Goal: a volume per atom of 23.49 Å³ for HfSnS4 (Cmmm), within 0.06 Å³, by choosing the biaxial strain in the (001) plane. Method: PBE, run in VASP 6.6.1. Only the settings -2, -1, 0, +1 and +2 % are open to us.

At 0 %, the first run yields 23.38 Å³. So far the value is too low. We know that stretching a crystal usually gives it more volume. The search therefore moves to +2 %. The result is 24.00 Å³. The results at 0 % and +2 % bracket the target. We try +1 %, which lies between them. The result is 23.68 Å³. 0 % and +1 % are neighbouring settings. The target of 23.49 Å³ lies between their results. Neither result is within the tolerance. The closest run is 0 %, at 23.38 Å³. A straight line between the two results reaches the target at about +0.4 %.

The table lists every run described above, in the order in which it was made.

| strain (%) | volume per atom (Å³) |
|---|---|
| 0 | 23.38 |
| 2 | 24.00 |
| 1 | 23.68 |